**Progress on screening crystals of space group P3m1 that contain sulfur by density**

Which of these 13 crystals of space group P3m1 that contain sulfur has a density of 5.82 g/cm³, within 0.20 g/cm³? We calculate the density one candidate at a time with r2SCAN+D3(BJ) in VASP. For guidance we have the mean atomic mass of all candidates, as follows:

| candidate | mean atomic mass (u) |
|---|---|
| In2SeS | 85 |
| Ti2TeSe2S | 69 |
| Nb2W2Se7S | 95 |
| HfPtS4 | 84 |
| Al2SeS | 41 |
| Hf2TiSe5S | 92 |
| HfPtSe3S | 107 |
| HfTaSnS6 | 75 |
| Zr2SeS3 | 60 |
| TiReTe2S2 | 92 |
| Ga2SeS | 63 |
| ReMoTeSeS2 | 92 |
| AlSnPS | 52 |

Earlier results for crystals of space group P3m1 that contain sulfur show that those with a higher mean atomic mass mostly have a higher density. We use this to guide the choice. The search opens with TiReTe2S2. Its density is 6.88 g/cm³. To bring the value down to the target, we chose a crystal with a lower mean atomic mass, namely HfTaSnS6 at 75 u. The result is 5.77 g/cm³. With that, we have found the crystal we wanted, and no further candidates need checking.